The question is at which strain along [11-20] under uniaxial stress the uniaxial stress of HfOsSi (P-62m) reaches -3.73 GPa, within 0.80 GPa. Calculations with PBEsol in the unnamed code answer it. The set of accessible settings is limited to -2.4, -1.2, +1.2 and +2.4 %.

A first run at +2.4 % gives 7.32 GPa. The last result was too high. It follows from physics that more stretching needs more tensile stress. The search accordingly proceeds to +1.2 %. The run gives 3.77 GPa.

The last two results define a straight line. It meets the target near -1.3 %. The next run is at -1.2 %, the nearest available setting, and gives -3.94 GPa. The tolerance is met. The search concludes with three runs in total.

The table that follows records each run of the procedure above in its order of execution.

```
strain (%)  uniaxial stress (GPa)
2.4                          7.32
1.2                          3.77
-1.2                        -3.94
```